**Which strain along [100] under uniaxial stress brings the volume per atom of GaTlTeSe (Fmmm) to a set value**

For GaTlTeSe (Fmmm), the volume per atom is to be brought to 29.946 Å³, within 0.030 Å³, by choosing the strain along [100] under uniaxial stress. Calculations with PBE in GPAW 26.7.0 at different settings settle the question. Calculations are available only at -2, -1, 0, +1 and +2 %, so the answer has to be chosen from among these settings.

A first calculation at 0 % yields 30.113 Å³. As the value we have is too high, we use the fact that stretching a crystal usually gives it more volume to decide where to go next. This points to −1 %, for which the calculation gives 29.959 Å³. That is close enough to the target, and the search is complete after two runs.